# Searching over biaxial strain in the (0001) plane for a target minimum direct gap in PbBi4Te7 (P-3m1)

Using optB86b-vdW in VASP 6.6.1, I searched for the biaxial strain in the (0001) plane that brings the minimum direct gap of PbBi4Te7 (P-3m1) to 0.29 eV, within 0.01 eV. The geometries were relaxed with PBE+D3(BJ) in a separate step before I ran these calculations. The settings are limited to -1.5, -0.75, 0, +0.75 and +1.5 %, so any run has to use one of them.

The first run, at 0 %, gave 0.32 eV.
The result lies above the target, but one run says nothing about the direction, so I added a run at +0.75 %. That gave 0.29 eV.
Since this lies within the tolerance, no further runs were needed. The search took two runs in total.